Finding the pressure that gives ReMoSe3S (P3m1) a chosen density of states near the Fermi level

For ReMoSe3S (P3m1), the density of states near the Fermi level depends on the pressure. We look for the setting that gives 0.531 states/eV per atom, within 0.005 states/eV per atom, using PBE+D3(BJ) in VASP 6.6.1. Only a fixed set of settings can be run: 0, 1, 2 and 4 GPa.

We start at 0 GPa. The result is 0.589 states/eV per atom. The first setting tried was the outermost one available. The value it produced was too high. Only one direction is left open. The next run uses 2 GPa and returns 0.529 states/eV per atom. This meets the target of 0.531 states/eV per atom within the tolerance. The search took two runs.